The task: find the biaxial strain in the (001) plane at which the mean nearest-neighbour distance of KLaMg2O4 (P4/mmm) comes to 2.239 Å, within 0.005 Å. The runs use PET-OMat-S in UPET 0.3.1. Only a limited set of settings is available. It consists of -3, -1.5, 0, +1.5 and +3 %.

The search begins at -3 %, with a result of 2.163 Å.
Here the result is too low. It is known that stretching a crystal usually moves its atoms apart. Following this, we try 0 %. It yields 2.216 Å.
By a straight line through the last two points, the target lies at about +1.3 %. The run at +1.5 %, the nearest setting, gives 2.242 Å.
Close enough. The target of 2.239 Å is reached, and the search ends after three runs.